### The maximum zone-centre phonon frequency without LO shift of TiRu (CsCl type) and the pressure needed to hit the target

I wanted to find the pressure at which TiRu (CsCl type) has a maximum zone-centre phonon frequency without LO shift of 215 cm⁻¹ (tolerance 1 cm⁻¹), so I ran UPET with PET-OMat-S at several settings. The settings available to me are 0, 1.5, 3 and 4.5 GPa, and nothing in between.

Starting at 4.5 GPa, I got a value of 226 cm⁻¹. The value from my first run was too high, and that run had used the last setting available in that direction. That left one side only, so I tried 3 GPa and got 222 cm⁻¹.

Following a straight line through the last two results, I expected the target near 0.4 GPa. So I tried 0 GPa, the nearest setting, and got 214 cm⁻¹. This meets the target of 215 cm⁻¹ within the tolerance, and I ended the search after three runs.

Listed in the order I made them, these are all the runs mentioned above.

```
pressure (GPa)  max. phonon at Γ, no LO shift (cm⁻¹)
4.5                                              226
3                                                222
0                                                214
```